# Finding the biaxial strain in the (001) plane that gives Al3Ga3Ni2Pt2 (Pm) a chosen density

We want to find the biaxial strain in the (001) plane at which Al3Ga3Ni2Pt2 (Pm) has a density of 8.08 g/cm³, give or take 0.02 g/cm³. To get there we run RPBE calculations in SIESTA. The list of possible settings is short: -1.5, 0, +1.5 and +3 %. Nothing outside that list can be run.

We begin at 0 %, which gives 8.39 g/cm³. Here the physics tells us where to go: stretching a crystal usually lowers its density. Our value is too high, so we step to +3 % and get 8.09 g/cm³. This is close enough to 8.08 g/cm³, and we can stop after two runs.